Protocol: setting the band gap of Ta3VO10 (Pm) through the pressure

Target: a band gap of 2.631 eV for Ta3VO10 (Pm), within 0.020 eV, reached by adjusting the pressure. Method: HSE06, in VASP. Before these calculations, the crystal structures had been relaxed with LDA. Calculations are available only at the following settings: 0, 3, 6 and 12 GPa.

A first calculation at 0 GPa returns 2.243 eV. The starting setting was the most extreme one available, and the value it produced was too low. It follows that the answer must lie among the settings on one side only. The next step therefore takes 3 GPa, with the result 2.353 eV. A linear estimate from the last two points puts the target near 10.6 GPa, so the run is made at 12 GPa, the closest setting available, and gives 2.628 eV. At 12 GPa, with 2.628 eV, the target is met, after three runs in total.

Each run mentioned above appears once in the table below, in the order of execution.

| pressure (GPa) | band gap (eV) |
|---|---|
| 0 | 2.243 |
| 3 | 2.353 |
| 12 | 2.628 |